Calculations with PBEsol, performed in SIESTA, are used to locate the pressure at which HfSiC2 (P3m1) has a volume per atom of 12.69 Å³, within 0.02 Å³. Calculations are available only at the following settings: 0, 2, 4 and 6 GPa.

Starting at 4 GPa gives a value of 12.81 Å³.
It is well established that pressure lowers the volume per atom. As the current result was too high, the setting 6 GPa was the sensible next choice, and it returned 12.68 Å³.
The result falls within the tolerance, which concludes the search.